**Tuning the minimum direct gap of Zr2HfTiO8 (Cmmm) through the biaxial strain in the (001) plane**

The aim of this part of the work was to locate the biaxial strain in the (001) plane for which the minimum direct gap of Zr2HfTiO8 (Cmmm) equals 3.60 eV within a tolerance of 0.01 eV. The calculations were carried out with mBJ in VASP. The geometries underlying these results were relaxed with PBE in a preceding step. Since runs are possible only at -3, -2, -1 and 0 %, the answer is restricted to these values.

An initial calculation at 0 % yields 3.53 eV. With the first run at the edge of the range giving too low a value, the search could continue in one direction only, and the run at −1 % then gave 3.56 eV.

The straight line defined by the last two results crosses the target at approximately −2.3 %, so the next run was made at −2 %, the nearest available setting. It yields 3.60 eV. This value lies within the tolerance, so the search was complete after three runs.